## Selecting a crystal by minimum direct gap from among crystals of three elements

Among 12 crystals of three elements, we look for one whose minimum direct gap lies within 0.200 eV of 4.782 eV. The calculations use GPAW 26.7.0 at the PBE0@PBE level, one candidate at a time. These calculations start from structures that had already been relaxed with PBE.

The candidates, with their known values of mean atomic mass, are as follows.

```
candidate         mean atomic mass (u)
Na3LiCl4 (P-43m)                  27.2
GaAlAs2 (C2)                      61.6
CsClO4 (F-43m)                    38.7
ZrGeO4 (I4_1/a)                   38.0
CaBi2O4 (Imma)                    74.6
Ga2InN3 (R3)                      49.4
Li5AuCl6 (R3)                     37.0
BaMg2Sb2 (P-3m1)                  85.9
HfGeO4 (Cmmm)                     52.5
Sr3CdF8 (Pm-3m)                   43.9
ZrHfO4 (Cmmm)                     55.6
TaNbO5 (P2_1/m)                   50.6
```

For crystals of three elements, earlier calculations indicate that a smaller minimum direct gap mostly accompanies a higher mean atomic mass. The candidates are ranked accordingly.

The first candidate is CsClO4, with a calculated minimum direct gap of 7.986 eV. As the value exceeds the target, a crystal with a higher mean atomic mass is chosen next. This is GaAlAs2, at 61.6 u, and the result is 2.248 eV. The last two results, joined by a straight line, indicate a mean atomic mass of around 51.5 u. The closest candidate still available is TaNbO5 (50.6 u). Its result is 4.660 eV. This is the crystal the search was looking for, so it ends here.